Here we search for the biaxial strain in the plane normal to [001] that gives GaCuSe2 (chalcopyrite) an energy above the undeformed crystal of 6 meV/atom, within 1 meV/atom. Each run is a calculation with PBEsol in the unnamed plane-wave code. For this question, the runs are limited to +0.75, +1.5, +2.25 and +3 %. Other settings cannot be computed here.

We start at +0.75 % and get 1 meV/atom. Our result is too low, so we need to move the setting. We know that the energy rises as the crystal is deformed further. That points us to +2.25 %, which gives 6 meV/atom. We have hit the target of 6 meV/atom closely enough, so no more runs are needed. In total the search took two runs.